The aim here is to find the number of layers at which AlCl3 (C2/m) attains an electron affinity of 2.18 eV, to within 0.01 eV. The answer comes from calculations with r2SCAN+D3(BJ), run in the unnamed plane-wave code. Calculations are available only at the following settings: 1, 2, 3 and 4 layers.

A first calculation at 4 layers yields 2.20 eV. With the extreme setting of the first run giving too high a result, every remaining candidate lay on a single side of it. Of these, 2 layers was tried next, and the calculation returned 2.12 eV.

The results at 2 layers and 4 layers bracket the target. A run at 3 layers, which lies between them, yields 2.18 eV. The result falls within the tolerance, which concludes the search.

Taken together, the runs described above are set out in the table that follows, in chronological order.

| layers | electron affinity (eV) |
|---|---|
| 4 | 2.20 |
| 2 | 2.12 |
| 3 | 2.18 |